**Adjusting biaxial strain in the (0001) plane to reach a target volume per atom for NbSi7C8 (P3m1)**

Search over biaxial strain in the (0001) plane for NbSi7C8 (P3m1): the volume per atom should come to 10.49 Å³ within 0.04 Å³. Calculations: PBEsol, VASP. Calculations can be done at -1.5, 0, +1.5 and +3 % only.

The first run, at 0 %, gives 10.79 Å³.

So far the result is too high. Because stretching a crystal usually gives it more volume, the search moves to -1.5 %. The result there is 10.51 Å³.

That is near enough to 10.49 Å³, so the search ends after two runs.